**Screening crystals that contain silicon for a target density**

Among 8 crystals that contain silicon, the aim is to find a crystal with a density of 2.86 g/cm³, within 0.08 g/cm³. Each candidate is calculated in turn, using Tersoff in LAMMPS.

Each candidate's mean atomic mass is already known and serves as a guide. The values are listed below.

```
candidate  structure  mean atomic mass (u)
Si3Ge5            Pm                 55.93
SiGe            Pmna                 50.36
Si7C            C2/m                 26.08
SiGe2           Imm2                 57.78
Si7Ge3          Imm2                 41.45
SiO2          Pna2_1                 20.03
Si5Ge3          P3m1                 44.79
SiGe2       I4_1/amd                 57.78
```

For crystals that contain silicon, a higher mean atomic mass has mostly been found together with a higher density in earlier results. The search uses this to decide which candidate to calculate next.

The first calculation, for Si3Ge5, yields 4.30 g/cm³. With the last result too high, Si7C (C2/m) is chosen next for its lower mean atomic mass of 26.08 u. Its calculation gives 2.53 g/cm³. Since the result lies below the target, a crystal with a higher mean atomic mass is taken next: Si7Ge3, at 41.45 u, which gives 3.31 g/cm³. With the results in hand, the search comes to an end without a crystal that fits. Both the guiding rule and the values so far indicate a mean atomic mass between 26.08 u and 41.45 u for the wanted crystal, but the untried candidates all fall outside that range. The best approach to 2.86 g/cm³ was Si7C (C2/m)'s, at 2.53 g/cm³.